Search among crystals that contain oxygen for a given band gap

This search looks for a band gap of 2.08 eV, within 0.20 eV, among 14 crystals that contain oxygen. Each candidate is calculated in turn, using PBEsol in VASP. Earlier calculations give the formation energy of every candidate. The values are listed below.

```
candidate	structure	formation energy (eV/atom)
Sc2CuAgO4	P-6m2	-2.39
MgCrO4	Cmcm	-2.21
La2InRuO6	I4/m	-2.32
MoSn3O8	Immm	-1.76
TiGe2O6	I4/mmm	-1.71
ScNb2VO8	C222	-2.85
NaSn2BiO6	Cmm2	-1.56
MgTiO3	C2/c	-2.99
LaSc3B4O12	R32	-3.13
WGeO5	Cm	-1.85
HfSiO4	P-6m2	-3.11
BaRu2PbO6	I-42m	-1.44
LuAgSeO	I4_1md	-1.50
Cr2MoO9	P-3m1	-1.54
```

In earlier results for crystals that contain oxygen, the formation energy and the band gap mostly move in opposite directions. A higher formation energy points to a smaller band gap. This guides the search. We start with MoSn3O8. It gives 0.00 eV. The result is below the target. Next is Sc2CuAgO4, whose formation energy is lower, at -2.39 eV/atom. It gives 1.99 eV. This is the crystal the search looked for.